Which biaxial strain in the (010) plane yields a density of 4.308 g/cm³ (within 0.006 g/cm³) for Hf2TiVO8 (Pm)? We answer with PBEsol calculations in GPAW. The set of possible settings consists of 0, +0.75, +1.5 and +2.25 % and nothing in between.

At +0.75 %, the first calculation yields 4.386 g/cm³. The current result is too high. We use the fact that stretching a crystal usually lowers its density and choose +2.25 % as the next setting. This run gives 4.308 g/cm³. This matches the target 4.308 g/cm³ within the tolerance, so no further run is needed. The search uses two runs.